This search covers 11 crystals of 5 elements. It looks for a band gap of 1.484 eV, within 0.060 eV. Each run is an r2SCAN+D3(BJ) calculation in VASP 6.6.1 for a single candidate. Structures were not relaxed in this step. They had been relaxed beforehand with PBE+D3(BJ).

Known mean atomic masses of the candidates:

```
candidate      structure  mean atomic mass (u)
Bi2Sb2TeSe3S2         Pm                109.01
In2SbAsTe5Se          Pm                114.33
Bi2Sb2Te2Se3S         Pm                118.57
NaH4C3N3O4           P-1                 11.27
Al2AsPSe4S4          P-4                 50.33
AlGa2In3Se4S2         Cm                 74.24
Bi3SbTe3SeS2          Cm                127.46
AlGaIn2Te2Se2         Pm                 92.44
AlGaIn4Se3S3          Cm                 74.09
Al2B2SbAsN2         Pmm2                 37.53
CuH4C5SN3           P2_1                 14.41
```

The choice of candidates relies on earlier results for crystals of 5 elements. There, the band gap mostly falls as the mean atomic mass rises. Those with a higher mean atomic mass mostly have a smaller band gap.

Run 1: NaH4C3N3O4. Result: 5.068 eV.

Too high. The next pick is Bi2Sb2Te2Se3S, whose mean atomic mass is higher, at 118.57 u. It gives 0.286 eV.

The target should lie near a mean atomic mass of 91.69 u, by a straight line through the last two results. AlGaIn2Te2Se2 has 92.44 u, the nearest value left. The calculation gives 0.639 eV.

A linear estimate from the last two results gives a mean atomic mass of about 29.89 u. The closest remaining candidate is Al2B2SbAsN2, with 37.53 u. Its result is 0.445 eV.

With Al2B2SbAsN2, the value moved the wrong way. So the mean atomic mass alone does not decide the outcome. Since the value is too low, CuH4C5SN3 follows. Its mean atomic mass of 14.41 u is lower. The calculation gives 1.474 eV.

This crystal matches the target of 1.484 eV. The search is complete after five runs.